This entry documents a search for the strain along [001] under uniaxial stress at which Mo (bcc) attains a transverse strain of 0.325 % (tolerance 0.060 %), using PET-MAD-S 1.6 in UPET 0.3.1. Calculations are available only at the following settings: -2.4, -1.2, +1.2 and +2.4 %.

The run at +1.2 %, the first of the series, gives -0.302 %. As a crystal that is stretched in one direction usually shrinks across it, and the value obtained so far was too low, the search continued with -2.4 %. The result was 0.615 %.

A straight line through the last two runs reaches the target at about -1.3 %. The nearest available setting is -1.2 %, which gives 0.315 %. With this result the target of 0.325 % is met within the tolerance, and the search ends.